Which strain along [001] under uniaxial stress gives TiN (rock salt) the wanted Fermi velocity

For TiN (rock salt), the strain along [001] under uniaxial stress is sought that brings the Fermi velocity to 7.41 ×10⁵ m/s, within 0.01 ×10⁵ m/s, using PBEsol calculations in SIESTA. No setting other than -0.8, 0, +0.8 and +1.6 % can be run.

The search starts at 0 %, which gives 7.38 ×10⁵ m/s. Below the target, and with one run the way to go is unclear. The run at -0.8 % gives 7.41 ×10⁵ m/s. That result meets the target of 7.41 ×10⁵ m/s within the tolerance. The search stops after two runs.